Problem: from 8 crystals that contain iron, find a crystal with a density of states near the Fermi level of 0.60 states/eV per atom (tolerance 0.02 states/eV per atom). The density of states near the Fermi level is computed with LDA in SIESTA 5.4.2 for one candidate at a time. The table below gives the mean nearest-neighbour distance of every candidate, taken from earlier calculations.

| candidate | structure | mean nearest-neighbour distance (Å) |
|---|---|---|
| NbFeB | P-62m | 2.2412 |
| FeCoB2 | I-4m2 | 1.9324 |
| Zr2Mn3Fe3N2 | P-4m2 | 2.0440 |
| Fe2PdPt | Pmmm | 2.6227 |
| FeCo2Ni | P2/m | 2.4297 |
| FePt3 | Cu3Au type | 2.7058 |
| FeW3 | Fm-3m | 2.6502 |
| Ca2NbFeO6 | P4/mmm | 2.0193 |

For crystals that contain iron, earlier results indicate that a larger mean nearest-neighbour distance mostly goes with a higher density of states near the Fermi level. The search uses this relation.

The calculation for FeW3, the first candidate, gives a density of states near the Fermi level of 0.65 states/eV per atom. The last value is too high. Choosing a smaller mean nearest-neighbour distance leads to Fe2PdPt, with a mean nearest-neighbour distance of 2.6227 Å, which gives 0.63 states/eV per atom. This is too high, so a crystal with a smaller mean nearest-neighbour distance is taken next: FeCo2Ni, with 2.4297 Å. It gives 1.04 states/eV per atom. The rule of thumb fails for FeCo2Ni, whose result moved away from the target. The mean nearest-neighbour distance is a guide, not a complete description, and further candidates are needed. A candidate with a smaller mean nearest-neighbour distance should bring the value down. The next one is FeCoB2, whose mean nearest-neighbour distance is 1.9324 Å, and it gives 0.59 states/eV per atom. The search ends here after four runs: this crystal meets the target.